**The density of crystals that contain mercury: a targeted search**

The question addressed here is which of 10 crystals that contain mercury has a density of 5.843 g/cm³, within 0.200 g/cm³. The density is calculated with RPBE in SIESTA, one candidate at a time.

The mean atomic mass of each candidate is already known and is listed below.

```
candidate           mean atomic mass (u)
NaAuHg (P-6m2)                     140.2
Hg2TeSe (P-4m2)                    151.9
Cu2HgSnS4 (I-4)                     71.8
HgSe (zinc blende)                 139.8
Mg2HgSe3 (P-3m1)                    81.0
Zn2Hg2SeS3 (Pm)                     88.4
Mg2HgS3 (P6_3mc)                    57.6
HgTe (wurtzite)                    164.1
CaHg5 (P6/mmm)                     173.8
Hg4TeS3 (P-4m2)                    128.3
```

Earlier results for crystals that contain mercury show that those with a higher mean atomic mass mostly have a higher density. This guides the choice of candidates.

The search begins with CaHg5, which gives 11.458 g/cm³. With the value too high, Cu2HgSnS4 is chosen next for its lower mean atomic mass of 71.8 u. Its result is 5.120 g/cm³. A straight line through the last two results puts the target at a mean atomic mass of about 83.4 u. Of the remaining candidates, Mg2HgSe3 comes nearest (81.0 u), and it gives 5.831 g/cm³. The search is complete, since this crystal meets the target, 5.843 g/cm³.